For Ge (diamond), we look for the biaxial strain in the (111) plane that brings the maximum zone-centre phonon frequency without LO shift to 294.80 cm⁻¹, within 0.60 cm⁻¹. The runs are done with LDA in CP2K 2026.2. Runs can only be done at -0.75, 0, +0.75 and +1.5 %. Nothing in between is available.

We start at 0 % and obtain 296.47 cm⁻¹. The first value lies above the target. Which way to move is not yet known, so a second run follows at +0.75 %, with 293.39 cm⁻¹. Between the neighbouring settings 0 % and +0.75 % the result passes 294.80 cm⁻¹, yet neither lands within the tolerance. +0.75 % is nearer, at 293.39 cm⁻¹. By straight-line interpolation, the target would be reached at about +0.41 %.